Here we look for a strain along [0001] under uniaxial stress that brings the band gap of InAlN2 (P3m1) to 0.533 eV. The tolerance is 0.020 eV. The runs use BLYP+D3 in SIESTA. The structures used here come from an earlier relaxation with PBEsol. Only a fixed set of settings can be run: -1.5, 0, +1.5 and +3 %.

The first try is at −1.5 %, and it gives 0.626 eV. The first run sat at one end of the settings, and the value was too high. There is nowhere to go but the other way. So the next run uses 0 %, which gives 0.540 eV. Good, that is within the tolerance. No more runs are needed.